At which share of Te replaced by S does Ba2GeTe2Se2 (P2_1/m) have a formation energy of -1.646 eV/atom, within 0.010 eV/atom? To be answered by r2SCAN calculations in VASP 6.6.1. Runs are available only at 0, 25, 50, 75 and 100 %.

The first calculation, at 0 %, gives -1.450 eV/atom. Result of the first run is above the target. That run already sat at the limit of the range, so the search can only move one way. 25 % gives -1.490 eV/atom. Still short of the target. Further on at 50 % gives -1.528 eV/atom.

The last step helped but did not reach the target, so 75 % is next. It gives -1.585 eV/atom. Right direction, not far enough. Next at 100 %: -1.641 eV/atom. The result is close enough to -1.646 eV/atom. Search ends.